Calculations with PBE+D3(BJ) in VASP 6.6.1 were used to find the pressure giving NbPtTe4 (P2/m) a lattice parameter a of 5.76 Å, within 0.01 Å. Only the settings 0, 1.5, 3 and 4.5 GPa were available for the runs.

At 3 GPa, the first run gave 5.62 Å. So far the value had been too low. It is known that pressure usually shortens the lattice parameters. On that basis 1.5 GPa was chosen next, and it gave 5.68 Å.

A straight line through the last two runs reached the target at about −0.5 GPa. The nearest setting available, 0 GPa, gave 5.76 Å. This was close enough to 5.76 Å, and the search was closed after three runs.